The question addressed here is what biaxial strain in the (001) plane gives InCu6Sn (P4/mmm) an in-plane stress of 1.12 GPa, allowing a deviation of 0.10 GPa. It is answered by calculations with PBE in VASP. Only the following settings can be computed: -1, -0.5, +0.5 and +1 %.

The value obtained at -0.5 %, the starting point, is -0.76 GPa. So far the value is too low. It is known that more stretching needs more tensile stress. The search therefore continues with +0.5 %, and the result is 0.80 GPa. Since the last change was in the correct direction but insufficient, +1 % is tried next and yields 1.36 GPa. Between the adjacent settings +0.5 % and +1 %, the results bracket the target of 1.12 GPa, yet both lie outside the tolerance. The best available choice is therefore +1 %, which gives 1.36 GPa. By linear interpolation, the target corresponds to about +0.79 %.

For reference, the runs are summarised below in the order of their execution.

\begin{tabular}{lr}
\hline
strain (\%) & in-plane stress (GPa) \\
\hline
-0.5 & -0.76 \\
0.5 & 0.80 \\
1 & 1.36 \\
\hline
\end{tabular}